Sr2CaO3 (P-3m1): the biaxial strain in the (0001) plane is sought at which the in-plane stress equals -2.36 GPa within 0.50 GPa. Runs use PBE in VASP. The available settings are limited to -2.4, -1.2, +1.2 and +2.4 %.

At -2.4 % the result is -4.90 GPa. More stretching needs more tensile stress. With the value too low, the next run uses -1.2 % and gives -2.35 GPa. The result lies within tolerance. Total: two runs.